Locating a crystal with a specified maximum zone-centre phonon frequency without LO shift among crystals that contain iridium

Calculations with PET-OMat-S in UPET 0.3.1 were made, one candidate at a time, to find which of 12 crystals that contain iridium reached a maximum zone-centre phonon frequency without LO shift of 642.43 cm⁻¹, within 10.00 cm⁻¹.

The mean atomic mass of each candidate was already known and is listed in the following table.

| candidate | mean atomic mass (u) |
|---|---|
| TiIrSi2 (Pmc2_1) | 74.1 |
| PtIrSiGe (P2_1/m) | 122.0 |
| AuIrGe2 (Pmn2_1) | 133.6 |
| TiCoIr2 (P4mm) | 122.8 |
| VIr (P4/mmm) | 121.6 |
| Sr2PdIrO6 (I4/m) | 57.0 |
| Al6Co2CuIr3 (P-3m1) | 76.7 |
| PdPt2IrSi4 (Pm) | 100.1 |
| Ir6GeAs (R-3m) | 162.6 |
| ScZrIr4 (F-43m) | 150.8 |
| CoIr2RuSi8 (P2/m) | 64.1 |
| Co3Ir (Cu3Au type) | 92.3 |

For crystals that contain iridium, a higher mean atomic mass had mostly coincided with a lower maximum zone-centre phonon frequency without LO shift in earlier results, so candidates were selected with this in mind.

First, ScZrIr4 was calculated, with a result of 249.30 cm⁻¹. Since the result was too low, the next candidate was chosen with a lower mean atomic mass. This was CoIr2RuSi8 (64.1 u), which gave 367.48 cm⁻¹. This was too low, so a crystal with a lower mean atomic mass was tried next: Sr2PdIrO6, with a mean atomic mass of 57.0 u. It gave 635.94 cm⁻¹. This crystal met the target within the tolerance, which concluded the search after three runs.